At what thickness of a film with (110) faces does the band gap of ScAlN2 (P4/mmm) reach 1.022 eV, within 0.020 eV? Calculations with LDA in VASP 6.6.1 answer this. Structure relaxation was done separately, with r2SCAN. Only a limited set of settings is available. It consists of 6.4, 10.7, 15 and 19.3 Å.

The first run, at 10.7 Å, gives 1.187 eV. The result is too high. One run says nothing about direction. So 19.3 Å is tried. The result is 0.895 eV. Between 10.7 Å and 19.3 Å the target is crossed. So the next run is at 15 Å. It gives 1.015 eV. This is within the tolerance. The search ends.